## Screening of bismuth-doped crystals for substitution energy

The search seeks, among 11 bismuth-doped crystals, one with a substitution energy of 4.5 eV to within 0.2 eV, calculating each candidate in turn with r2SCAN in the unnamed code. Earlier calculations give the following distances to the site's neighbours for the candidates.

```
candidate  crystal structure                      defect  mean distance to neighbours (Å)
VSiC2                   P3m1  Bi-doped, cell of 48 atoms                            2.311
Zr4HfN4                 I4/m  Bi-doped, cell of 36 atoms                            2.484
Si5Ge6Pb                P3m1  Bi-doped, cell of 36 atoms                            2.839
WSi2                  I4/mmm  Bi-doped, cell of 48 atoms                            2.740
In                    I4/mmm  Bi-doped, cell of 32 atoms                            3.396
TaSi4C5                 P3m1  Bi-doped, cell of 40 atoms                            2.396
FeCo               CsCl type  Bi-doped, cell of 32 atoms                            2.594
UOs2Si2               I4/mmm  Bi-doped, cell of 40 atoms                            2.634
Au5Sn                    R32  Bi-doped, cell of 24 atoms                            3.043
Ni3Si             Cu3Au type  Bi-doped, cell of 32 atoms                            2.592
Nb2C               CdI2 type  Bi-doped, cell of 27 atoms                            2.581
```

In earlier results for bismuth-doped crystals, those with a larger distance to the site's neighbours mostly showed a lower substitution energy. Candidates are chosen with this in mind.

Calculation begins with Bi-doped FeCo, whose substitution energy is 2.9 eV.

To raise the result, Bi-doped TaSi4C5, with a smaller distance to the site's neighbours of 2.396 Å, is calculated next: 4.5 eV.

It is thus the crystal sought, found after two runs.